I search 10 crystals of four elements for a transverse speed of sound of 3.17 km/s ± 0.07 km/s, calculating one candidate after another with PET-OMat-S in UPET. Earlier calculations give the mean nearest-neighbour distance of each candidate:

```
candidate           mean nearest-neighbour distance (Å)
Ca2NbFeO6 (Pmm2)                                  2.023
Fe2NiPtB4 (Pm)                                    1.987
GaIn5As3P3 (P3m1)                                 2.578
ZnIn2Te3Se (Cm)                                   2.635
MnZnSeS (R3m)                                     2.612
AlBAsN (Pmm2)                                     1.824
Sc4Fe3CoRh4 (P2/m)                                2.591
TaW3Si7Ge (Cm)                                    2.634
Al2InSbP2 (I-4m2)                                 2.495
Ag4TeSe2S3 (C2/m)                                 2.664
```

Guide for the choice: in earlier results for crystals of four elements, crystals with a larger mean nearest-neighbour distance have mostly had a lower transverse speed of sound.

Starting with MnZnSeS, I obtain 2.13 km/s. The result is below the target. Next is Ca2NbFeO6, whose mean nearest-neighbour distance is smaller at 2.023 Å. It gives 3.16 km/s. That puts it within the tolerance of the target, so this is the crystal sought, found after two runs.